**Search over biaxial strain in the (110) plane for a target density in CrWO4 (P-42_1m)**

The target is a density of 7.78 g/cm³ for CrWO4 (P-42_1m), with a tolerance of 0.03 g/cm³. We vary the biaxial strain in the (110) plane and compute each setting with PBEsol in Quantum ESPRESSO 7.5. Runs are possible only at -1.5, 0, +1.5 and +3 %, and the search therefore stays within this set.

The first run, at 0 %, gives 8.18 g/cm³.

So far the value is too high. We know that stretching a crystal usually lowers its density. The next run therefore uses +3 % and returns 7.79 g/cm³.

This is close enough to the target of 7.78 g/cm³, and the protocol ends after two runs.